Among 9 crystals of four elements, a crystal with a formation energy of -0.3165 eV/atom, within 0.0700 eV/atom, is sought. Calculations with PBEsol in Quantum ESPRESSO are carried out for one candidate after another. The following table gives the known mean atomic mass of each candidate.

| candidate | mean atomic mass (u) |
|---|---|
| BaSrTi2O6 (Cm) | 42 |
| CsLi2CuO2 (I4/mmm) | 40 |
| ZnCuTeS (R3m) | 72 |
| Ga4In3Sb2As5 (R3m) | 89 |
| Hf2Ti2CN3 (R3m) | 63 |
| Al3GaInSb5 (Cm) | 87 |
| Mn2NiPtSb2 (P-62m) | 101 |
| Li3Ti2Ir3B (R3m) | 78 |
| Al2In4Sb3N3 (P3m1) | 77 |

A trend known from earlier results for crystals of four elements was used: a higher mean atomic mass mostly goes with a higher formation energy.

1. The calculation for the first candidate, Mn2NiPtSb2, yields 0.0256 eV/atom.
2. With the result too high, Al3GaInSb5 is taken next, as its mean atomic mass of 87 u is lower. It gives -0.1051 eV/atom.
3. The straight line through the two latest results indicates a mean atomic mass of about 64 u. Among those left, Hf2Ti2CN3, at 63 u, is nearest. It yields -1.7081 eV/atom.
4. A crystal with a higher mean atomic mass is required, as the last value is too low. Li3Ti2Ir3B, whose mean atomic mass is 78 u, yields -0.3125 eV/atom.

The target -0.3165 eV/atom is thereby met, so this crystal was taken as the one looked for.